Here we search among 11 crystals of space group P3m1 for one with an elastic constant C33 of 167 GPa, within 7 GPa. Each candidate is calculated in turn with rigid-ion Morse in LAMMPS. For each candidate, the mean nearest-neighbour distance is available from previous calculations and is listed below.

| candidate | mean nearest-neighbour distance (Å) |
|---|---|
| Mg5CoO6 | 1.98 |
| Mg4TiSiO8 | 1.80 |
| Mg4SiSnO8 | 1.83 |
| Zn4SiGeO8 | 1.77 |
| Zn5CoO6 | 1.96 |
| Mg4Zn3NiO8 | 1.97 |
| CaZn2O3 | 2.00 |
| Mg3ZnO4 | 1.98 |
| Mg4GeSnO8 | 1.87 |
| Zn5NiO6 | 1.96 |
| MgCo7O8 | 1.98 |

Earlier results for crystals of space group P3m1 show that those with a larger mean nearest-neighbour distance mostly have a lower elastic constant C33, and we use this to guide the choice.

For the first candidate, Mg5CoO6, the calculation gives 115 GPa. Too low, so we move to a smaller mean nearest-neighbour distance and try Zn5CoO6 (1.96 Å). Its result is 169 GPa. Its value matches the target of 167 GPa within the tolerance, so this is the crystal the search was meant to find.